Adjustment of share of Ge replaced by Si to set the volume per atom of ZnGeAs2 (Ama2)

Calculations with PBEsol in GPAW were used to find the share of Ge replaced by Si giving ZnGeAs2 (Ama2) a volume per atom of 21.97 Å³, within 0.05 Å³. Only the settings 0, 25, 50, 75 and 100 % were available for the runs.

The first run, at 100 %, gave 21.51 Å³. With the first run already at the end of the available settings and its result too low, only one side was left to search. The run at 75 % followed and gave 21.75 Å³.

A straight line through the last two runs reached the target at about 52 %. The nearest setting available, 50 %, gave 21.99 Å³. That met the target of 21.97 Å³ within the tolerance, so the search stopped.